### Screening crystals of space group R-3m for a target mean nearest-neighbour distance

Which of 10 crystals of space group R-3m has a mean nearest-neighbour distance of 2.6325 Å, within 0.0300 Å? To find out, we calculate the mean nearest-neighbour distance of one candidate after another with PET-MAD-S 1.6 in UPET. For all candidates, the mean atomic mass is known in advance. The values are as follows.

| candidate | mean atomic mass (u) |
|---|---|
| CaHfN2 | 61.6 |
| Li5NCl2 | 15.0 |
| YSc2Ga2N5 | 38.8 |
| Ba2SrP2O8 | 42.5 |
| AgInTe2 | 119.5 |
| InP3 | 51.9 |
| NaPb | 115.1 |
| TiTaSi2 | 71.2 |
| KYO2 | 40.0 |
| In4Br7 | 92.6 |

Since earlier results for crystals of space group R-3m show that a higher mean atomic mass mostly goes with a larger mean nearest-neighbour distance, the mean atomic mass serves as a guide in this search.

A first calculation, for CaHfN2, yields 2.2912 Å. To bring the value up, we go to a higher mean atomic mass. The candidate In4Br7, at 92.6 u, gives 2.7385 Å. This is too high, so a crystal with a lower mean atomic mass is next: TiTaSi2, whose mean atomic mass is 71.2 u. It gives 2.5377 Å. According to the search rule and the results of the three runs made so far, the wanted mean atomic mass lies between 71.2 u and 92.6 u. None of the crystals not yet tried lies in that range. The search therefore ends without a match, the closest result being that of TiTaSi2 at 2.5377 Å.